Task: find the pressure that brings the density of TiS2 (I-42d) to 2.65 g/cm³. The result may deviate by 0.01 g/cm³. We compute with PBEsol in CP2K 2026.2. The available settings are 0, 0.5, 1 and 1.5 GPa. No others can be used.

At 0 GPa, the first run yields 2.57 g/cm³. The value so far is too low. We know that pressure raises the density. The next setting is therefore 1 GPa. It gives 2.71 g/cm³. Draw a straight line through the last two points. It meets the target near 0.57 GPa. At 0.5 GPa, the closest setting, we get 2.65 g/cm³. This matches the target of 2.65 g/cm³ within the tolerance. The search ends after three runs.